## Search over pressure for the lattice parameter c of TiPbSO2 (Amm2)

Search over pressure for TiPbSO2 (Amm2). Target lattice parameter c: 5.6900 Å ± 0.0100 Å. Method PBE, program Quantum ESPRESSO 7.5. The available settings are 0, 4, 8 and 12 GPa, and no others can be run.

First run at 0 GPa gives 5.7923 Å. Current result: too high. Because pressure usually shortens the lattice parameters, 4 GPa is the setting to try next. The run gives 5.6934 Å. That meets the target of 5.6900 Å within tolerance. Search closed after two runs.